The task is to pick, from 12 crystals that contain yttrium, a crystal with a heat capacity at 300 K of 23.0 J/(K·mol of atoms) within 0.2 J/(K·mol of atoms). We calculate the heat capacity at 300 K with PET-OMAD-S in UPET, one candidate at a time. The mean atomic mass of each candidate is already known and is listed below.

```
candidate             mean atomic mass (u)
YSc3Ni4Bi4 (P-43m)                     108
YZn5 (P6/mmm)                           69
YScS2 (P4/mmm)                          49
YTi3N4 (Pm-3m)                          36
YAuPb (half-Heusler)                   164
YCuO2 (P6_3/mmc)                        46
Y3Mg2Tl (P-3m1)                         87
Y4CuIr3 (Im-3m)                        124
YPd3 (Cu3Au type)                      102
YInCu2 (Heusler)                        83
YAg2 (I4/mmm)                          102
YMg2B6 (R-3m)                           22
```

Since earlier results for crystals that contain yttrium show that a higher mean atomic mass mostly goes with a higher heat capacity at 300 K, this trend serves as a guide in the search.

The search opens with YAg2, whose heat capacity at 300 K is 24.9 J/(K·mol of atoms).

Being above the target, this points to a lower mean atomic mass, so we try YInCu2 at 83 u. It yields 24.9 J/(K·mol of atoms).

The value lies above the target, so the next candidate should have a lower mean atomic mass. We choose YScS2 (49 u) and obtain 23.0 J/(K·mol of atoms).

This is the crystal that was sought, so the search ends here.